Dependence of the mean nearest-neighbour distance of BaTiO3 (cubic perovskite) on the biaxial strain in the (110) plane

At what biaxial strain in the (110) plane does the mean nearest-neighbour distance of BaTiO3 (cubic perovskite) come to 2.1772 Å, within 0.0005 Å? To find out, calculations were run with PBE in Quantum ESPRESSO 7.5. Calculations are available only at the settings 0, +0.8, +1.6 and +2.4 %.

At 0 %, the first calculation yields 2.1744 Å. It is established that stretching a crystal usually moves its atoms apart. Since the value so far is too low, the search moved to +1.6 %, where the calculation gave 2.1803 Å. A linear estimate from the last two results places the target near +0.76 %. The closest setting that can be used is +0.8 %, and it yields 2.1772 Å. This is close enough to the target of 2.1772 Å, and the search stops.

The complete sequence of runs is shown in the table that follows, from first to last.

| strain (%) | mean nearest-neighbour distance (Å) |
|---|---|
| 0 | 2.1744 |
| 1.6 | 2.1803 |
| 0.8 | 2.1772 |